For TaWMo (Fmm2), we seek the strain along [100] under uniaxial stress that yields a volume per atom of 16.59 Å³ to within 0.02 Å³, by means of PBE calculations in SIESTA 5.4.2. Runs are available exclusively at -3, -1.5, 0, +1.5 and +3 %, and no intermediate settings were examined.

A first run is performed at 0 % and gives 16.68 Å³.

The result to date is too high. It is established that stretching a crystal usually gives it more volume, so the search continues with -1.5 %, for which a value of 16.58 Å³ is obtained.

As this matches 16.59 Å³ within the tolerance, the procedure is complete after two runs.

Interpolating between the calculated points, the target of 16.59 Å³ itself would be attained at about -1.35 %.